One of 9 crystals of space group C2/m that contain oxygen is wanted whose density is 5.81 g/cm³ within 0.09 g/cm³. The density comes from PBEsol runs in VASP 6.6.1, one crystal per run. Already available for every candidate is its mean atomic mass:

```
candidate   mean atomic mass (u)
La2Nb2O9                    46.7
Mg5ZnO6                     23.6
KCr3O8                      26.9
LiNbSO                      37.0
NaLi2Co3O6                  25.8
AlRuSb2O6                   46.8
Na2AlCoO4                   24.5
LaTaGe2O6                   56.1
Co2As2O7                    34.5
```

Among crystals of space group C2/m that contain oxygen, a higher mean atomic mass has mostly gone with a higher density in earlier results, and the search uses this. Starting with LiNbSO, the density comes out at 4.75 g/cm³. The result is below the target. We move to a higher mean atomic mass and take AlRuSb2O6 (46.8 u), which gives 6.67 g/cm³. The value exceeds the target, so the next candidate has a lower mean atomic mass. La2Nb2O9, at 46.7 u, gives 5.34 g/cm³. Outcome after three runs: no hit. The expected range for the mean atomic mass is 46.7 u to 46.8 u, and no candidate left untried lies in it. The value for La2Nb2O9 came closest, at 5.34 g/cm³.